**Adjusting the biaxial strain in the (001) plane to reach a target minimum direct gap in ZnS (zinc blende)**

The task is to find the biaxial strain in the (001) plane at which ZnS (zinc blende) has a minimum direct gap of 1.657 eV, within 0.010 eV. For this, calculations are made with LDA in FLEUR MaX-R8.1. The crystal structures used here had been relaxed beforehand with a different method, PBE. Runs are restricted to a fixed set of settings, namely -1.5, 0, +1.5 and +3 %.

To begin with, a calculation is made at 0 %. It gives 1.785 eV. Since the value is too high and the right direction is not yet known, a second run is made at +1.5 %. This gives 1.659 eV. The difference from the target, 1.657 eV, is now within the tolerance, so the search can be ended.